## Tuning the electron affinity of AlAs (zinc blende) by thickness of a film with (110) faces

I searched for the thickness of a film with (110) faces that gave AlAs (zinc blende) an electron affinity of 4.31 eV within 0.02 eV, calculating each setting with PBE in SIESTA. The structures were not relaxed in these runs, as that had already been done with r2SCAN. The calculations could only be run at 6, 10, 14.1 and 18.1 Å.

The first run, at 18.1 Å, gave 4.20 eV. The result from the first run, made at an end setting, was too low. Because no setting existed past that end, the search could only continue in one direction, and 14.1 Å gave 4.30 eV. With that run inside the tolerance, the search was complete after two runs.